The task is to find, among 9 crystals of space group R3, one with a shear modulus of 36.9 GPa (within 2.0 GPa). Candidates are calculated one by one using PET-OMat-S in UPET 0.3.1.

For reference, the table below gives the mean nearest-neighbour distance of the candidates, taken from earlier calculations.

| candidate | mean nearest-neighbour distance (Å) |
|---|---|
| Pd4Se7S | 2.451 |
| Ti3Nb3SnSb | 2.707 |
| ScFeBi2O6 | 2.090 |
| Ir4Si3Ge | 2.479 |
| Co3IrSi3Ge | 2.352 |
| Sc2CrFeO6 | 2.019 |
| V3NiSi4 | 2.389 |
| Zr3Nb3SnSb | 2.811 |
| Hf3Nb3SnSb | 2.798 |

We can use a trend seen before in crystals of space group R3: a larger mean nearest-neighbour distance mostly comes with a lower shear modulus. It points to the next candidate. For Zr3Nb3SnSb, the first candidate, the calculation gives 26.9 GPa. The last result sits below the target. Next comes Ti3Nb3SnSb, with its smaller mean nearest-neighbour distance of 2.707 Å, and it gives 35.8 GPa. Ti3Nb3SnSb meets the target with 35.8 GPa, after two runs.